Goal: among 10 crystals of three elements, one with a volume per atom of 38.12 Å³, within 0.70 Å³. Candidates run one by one with r2SCAN+rVV10 in VASP.

Mean atomic mass, already known, for each candidate:

| candidate | structure | mean atomic mass (u) |
|---|---|---|
| Sn8Se7S | P1 | 95.91 |
| Hf3NbO8 | Pm-3m | 63.03 |
| SiPb3C2 | P3m1 | 112.28 |
| La2GeI2 | R-3m | 120.85 |
| Hf3Se5S | P3m1 | 106.93 |
| NaInS2 | R-3m | 50.48 |
| LaYO3 | P3m1 | 55.16 |
| Si3GeC2 | P3m1 | 30.15 |
| ZrTiAl6 | P4/nmm | 37.62 |
| NbMoN2 | Pmm2 | 54.22 |

For crystals of three elements, earlier results link a higher mean atomic mass mostly to a larger volume per atom, which guides the next choice.

NaInS2 first: 20.63 Å³. The result is too low, so La2GeI2 follows, its mean atomic mass higher at 120.85 u. Result 37.66 Å³. Done: La2GeI2 gives 37.66 Å³, in two runs.